This entry identifies which of 12 crystals that contain molybdenum has a density of 3.8 g/cm³, within 0.5 g/cm³. It calculates the density for one candidate at a time with PBE in SIESTA 5.4.2.

For every candidate, the mean atomic mass is already known and appears in the table.

```
candidate         mean atomic mass (u)
IrMo (R-3m)                     144.09
VMoS5 (I4mm)                     43.88
WMoCO (P3m1)                     76.95
WMo (Amm2)                      139.90
TaMoC2 (P-3m1)                   75.23
W2MoS9 (Cmmm)                    62.68
TaW4Mo3 (Pm)                    150.52
ScMoN3 (P4mm)                    36.59
Na2MoO4 (spinel)                 29.42
CrMoN2 (Pmm2)                    43.99
Ti5MoC6 (C2/m)                   33.95
TaMo2 (I4/mmm)                  124.28
```

Earlier results for crystals that contain molybdenum show that those with a higher mean atomic mass mostly have a higher density. This guides the choice of candidates.

The first candidate is TaW4Mo3. Its density is 15.1 g/cm³. The value is too high, so VMoS5, with a lower mean atomic mass of 43.88 u, comes next and gives 2.4 g/cm³. The last two results, joined by a straight line, point to a mean atomic mass of about 55.64 u. W2MoS9 (62.68 u) lies nearest and gives 3.7 g/cm³. The search ends with W2MoS9, which gives 3.7 g/cm³ and so meets the target of 3.8 g/cm³. It took three runs.